What we set out to find was the share of N replaced by P that brought the lattice parameter a of GaN (wurtzite) to 3.627 Å within 0.030 Å, using r2SCAN calculations in the unnamed code. Only the settings 0, 16.7, 66.7, 83.3 and 100 % are admissible for the calculations.

We opened with a run at 83.3 %. It returned 3.729 Å. That was too high, and from one run we could not tell which way to move, so we ran a second one at 16.7 %. It gave 3.294 Å. Joining the last two results with a straight line pointed to about 68 % for the target. The run at 66.7 %, the nearest available setting, gave 3.620 Å. That was within the tolerance, so we stopped there.